Finding the biaxial strain in the (001) plane that sets the band gap of Ge2CSO (Cc)

The aim is to find the biaxial strain in the (001) plane at which Ge2CSO (Cc) has a band gap of 1.46 eV within 0.01 eV, using PBE calculations in VASP 6.6.1. Runs are available only at -1.5, -0.75, 0, +0.75 and +1.5 %.

The first run, at −1.5 %, gives 1.63 eV. The starting run, at the edge of the range, returned a value above the target. This leaves settings on a single side. The run with 0 % follows and yields 1.53 eV. A straight line through the last two runs reaches the target at about +1.05 %. The nearest available setting, +0.75 %, gives 1.46 eV. The search is complete after three runs, since this value is within the tolerance.